**A search over the biaxial strain in the (001) plane for a target in-plane stress of Ba2Mn2BiSb3 (I4mm)**

The task is to find the biaxial strain in the (001) plane that brings the in-plane stress of Ba2Mn2BiSb3 (I4mm) to 1.851 GPa, within 0.200 GPa. Each run is a calculation with PBE in VASP. Only the settings -3, -1.5, +1.5 and +3 % can be computed. Values between them are not available.

We begin at −1.5 %. The result is −1.168 GPa. So far the result is too low. It is known that more stretching needs more tensile stress. The search therefore moves to +3 %. The value there is 1.913 GPa. This is within the tolerance. No further run is needed. An interpolation between the runs places the exact value of 1.851 GPa at about +2.91 %.